Here the search runs over 14 crystals that contain germanium: the aim is a band gap of 2.20 eV, within 0.10 eV, and each candidate is calculated on its own with PBEsol in GPAW 26.7.0. The crystal structures had already been relaxed with PBE before these calculations were made. The candidates and their known values of mean atomic mass are these:

| candidate | mean atomic mass (u) |
|---|---|
| ZrSi3Ge2N8 (Pm) | 30.9 |
| GeBi2Te2S2 (Imm2) | 115.7 |
| Hf5GeN8 (Pm) | 76.9 |
| CoGe (P2_13) | 65.8 |
| WSiGe (Pmmn) | 94.9 |
| SnGeSiC (P-4m2) | 57.9 |
| Zn3Ge3P4Cl4 (Imm2) | 48.6 |
| Si2GeN4 (I-42d) | 26.4 |
| SrZnPdGe2 (I-4m2) | 80.9 |
| HfTiGe2 (Amm2) | 92.9 |
| HfSi2GeN4O2 (P1) | 39.5 |
| ZrHfGeO6 (P3m1) | 48.7 |
| Si2Ge (P3m1) | 42.9 |
| ZrSi4GeN8 (Pm) | 27.7 |

For crystals that contain germanium, past results indicate that the mean atomic mass and the band gap tend to move in opposite directions. A higher mean atomic mass therefore points to a smaller band gap, which informs the next choice.

We start with ZrSi4GeN8, which gives 2.40 eV.

Since the value is above the target, a crystal with a higher mean atomic mass comes next. ZrSi3Ge2N8, whose mean atomic mass is 30.9 u, yields 2.25 eV.

This crystal is the one the search set out to find.